Search log for SiGe2Sn (Fmm2): which biaxial strain in the (001) plane gives a density of 4.27 g/cm³, with a tolerance of 0.01 g/cm³? Each point is an optB88-vdW calculation in CP2K 2026.2. Runs can be done at 0, +1, +2 and +3 % only.

At +3 %, the first calculation returns 4.22 g/cm³. Because stretching a crystal usually lowers its density, a value that is too low means stepping toward +1 %. Result: 4.32 g/cm³.

The target should fall at about +2.0 %, going by a straight line through the last two runs. +2 % is the nearest available choice and gives 4.27 g/cm³. That is within tolerance, so the search stops here.